K4AgAuBi2 (C2/m) and its in-plane stress: a scan of biaxial strain in the (100) plane

At which biaxial strain in the (100) plane does the in-plane stress of K4AgAuBi2 (C2/m) come to −0.296 GPa, within 0.030 GPa? Calculations with PBE+D3(BJ), run in CP2K, are used to find out. Calculations are available only at -1, -0.5, +0.5 and +1 %.

At +0.5 %, the first calculation gives 0.135 GPa. At this stage the result is too high. It is known that more stretching needs more tensile stress, so the search moved to −1 %, which gave −0.303 GPa. This lies within the tolerance, so the search ends here. By interpolation, a value of exactly −0.296 GPa corresponds to about −0.976 %.